## Finding the pressure that gives TaNb2N3 (Immm) a chosen volume per atom

Using SevenNet with SevenNet-l3i5, we search for the pressure at which TaNb2N3 (Immm) reaches a volume per atom of 10.94 Å³, within 0.01 Å³. Calculations are available only at the following settings: 0, 1.5, 3 and 6 GPa.

The search begins at 0 GPa, where the result is 11.00 Å³.

The value so far is too high. Since pressure lowers the volume per atom, the next setting should lie on the side this indicates, so we try 3 GPa. It gives 10.89 Å³.

Taking the last two runs and joining them with a straight line, we expect the target at roughly 1.6 GPa. The closest available setting, 1.5 GPa, gives 10.94 Å³.

This is within the tolerance of the target, so the search ends here.